# Finding a wanted electronic permittivity among crystals that contain nitrogen

Among 8 crystals that contain nitrogen, we look for an electronic permittivity of 4.9, with a tolerance of 0.1. The electronic permittivity is calculated with PBEsol+D3(BJ) in VASP, one crystal after another. The crystal structures were relaxed beforehand with PBE. Here are the band gaps of the candidates, from calculations done before.

| candidate | structure | band gap (eV) |
|---|---|---|
| Si3N4 | P6_3/m | 4.11 |
| BN | zinc blende | 4.27 |
| GaAlN2 | P3m1 | 2.39 |
| Al3BN4 | P-43m | 3.23 |
| AlN | zinc blende | 3.18 |
| AlB3N4 | P-43m | 3.43 |
| AlBN2 | P-4m2 | 2.91 |
| Si3N4 | Fd-3m | 3.21 |

For crystals that contain nitrogen, earlier results suggest that as the band gap rises, the electronic permittivity tends to fall. That helps in choosing which candidate to try. First we calculate BN and obtain 4.6. We need a higher value, so we choose Si3N4 (P6_3/m) with its smaller band gap of 4.11 eV. It gives 4.3. This goes against the rule of thumb, since Si3N4 (P6_3/m) moved away from the target. The band gap is clearly not the only factor, and the search goes on. Since the value is too low, we move to AlN, which has a smaller band gap (3.18 eV). The result is 4.7. From the last two results, a linear estimate suggests a band gap of about 2.71 eV. We take AlBN2, the nearest remaining crystal at 2.91 eV, and get 4.9. This crystal meets the target of 4.9, so the search stops after four runs.